At what strain along [110] under uniaxial stress does the volume per atom of AlFe3H (Pm-3m) come to 9.590 Å³, within 0.004 Å³? Calculations with PBEsol in VASP 6.6.1 answer this. The available settings are limited to -2.4, -1.6, -0.8 and 0 %.

We start at 0 % and get 9.616 Å³. Our current value is too high, and stretching a crystal usually gives it more volume. The search therefore moves to -1.6 %, which gives 9.564 Å³.

A straight line through the last two runs reaches the target at about -0.80 %. The nearest setting available is -0.8 %, which gives 9.591 Å³. This lies within the tolerance around the target of 9.590 Å³, and the search stops after three runs.